# Finding the biaxial strain in the (0001) plane that gives ZnO (wurtzite) a chosen isotopically pure lattice thermal conductivity at 300 K

We want to know at which biaxial strain in the (0001) plane the isotopically pure lattice thermal conductivity at 300 K of ZnO (wurtzite) reaches 52.5 W/(m K), within 0.2 W/(m K). We answer this with PBEsol calculations in VASP 6.6.1. Runs are available at -0.8, 0, +0.8 and +1.6 % and at no other settings.

The first run, at 0 %, gives 53.3 W/(m K). Since the result is above the target and one run gives no direction, we add a run at +0.8 %, which yields 52.4 W/(m K). This is within the tolerance, so the search is complete. An interpolation between the runs suggests that the value would be exactly 52.5 W/(m K) at about +0.711 %.